Biaxial strain in the (0001) plane needed for a given in-plane stress in Zn3HgS4 (P3m1)

At what biaxial strain in the (0001) plane does the in-plane stress of Zn3HgS4 (P3m1) come to 2.581 GPa, within a tolerance of 0.200 GPa? Calculations with Stillinger-Weber in LAMMPS 22 Jul 2025 are used to find out. Calculations for this entry are available only at -2, -1, +1 and +2 %.

A first calculation at +1 % returns 1.283 GPa. So far the result is too low. It is known that more stretching needs more tensile stress, so +2 % is the natural next step, and it gives 2.682 GPa. With this the result falls inside the tolerance, so no further runs are needed.